Which of 10 crystals that contain oxygen has a density of 6.207 g/cm³, to within 0.090 g/cm³? We calculate the density for one candidate at a time, using PBEsol in VASP. Before we start, here is the mean atomic mass of each candidate, which is known in advance.

\begin{tabular}{lr}
\hline
candidate & mean atomic mass (u) \\
\hline
RbLaMg2O4 (P4/mmm) & 42 \\
Zr2GeO6 (I4/mmm) & 39 \\
AlIn3Cu4O8 (C2/m) & 47 \\
InCuO2 (P-6m2) & 53 \\
ScTaO4 (P-4m2) & 48 \\
RbTaO3 (C2/m) & 63 \\
MgIr4O8 (R3m) & 71 \\
TeSO6 (R-3) & 32 \\
RhO2 (fluorite) & 45 \\
LaScAg2O4 (P2/c) & 58 \\
\hline
\end{tabular}

A helpful pattern from earlier results on crystals that contain oxygen is that a higher mean atomic mass usually comes with a higher density. We follow it when choosing.

The first candidate is RhO2. Its density comes out as 7.872 g/cm³. Since the value is too high, we look for a lower mean atomic mass. TeSO6 has 32 u, and its result is 5.533 g/cm³. A linear estimate from the last two results suggests a mean atomic mass of about 36 u. Among those left, Zr2GeO6 is nearest at 39 u. Its result is 6.250 g/cm³. That is close enough to the target of 6.207 g/cm³, so the search ends with this crystal.